# The Grüneisen parameter of MgAg (CsCl type) as a function of share of Mg replaced by Li

I sought the share of Mg replaced by Li at which the Grüneisen parameter of MgAg (CsCl type) comes to 2.026 with a tolerance of 0.005, running PBEsol calculations in VASP at several settings. Calculations are available only at the following settings: 0, 33.3, 66.7 and 100 %.

A first calculation at 100 % yields 1.921. I began at one end of the range of settings, and the result there was too low. All remaining candidates lie on the opposite side, so the second run uses 33.3 %. It gives 1.949.

The last step went in the right direction but not far enough, so I moved further, to 0 %. This gives 2.024. That is close enough to 2.026, and the search is complete.

All of the runs discussed so far appear in the table that follows, in the order in which I performed them.

```
share replaced (%)	Grüneisen parameter at 300 K
100	1.921
33.3	1.949
0	2.024
```